**Finding the pressure that gives Au (fcc) a chosen Fermi velocity**

The goal is to find the pressure that gives Au (fcc) a Fermi velocity of 13.658 ×10⁵ m/s, within 0.010 ×10⁵ m/s. Calculations with PBEsol in Quantum ESPRESSO are used for this. Results can be computed for 0, 3, 6 and 12 GPa, but not for any other setting.

The first run, at 6 GPa, gives 13.526 ×10⁵ m/s.
The first result is too low. It is not yet clear which way to go. To find out, a run at 12 GPa follows. It gives 13.654 ×10⁵ m/s.
This value is close enough to 13.658 ×10⁵ m/s. No further runs are needed.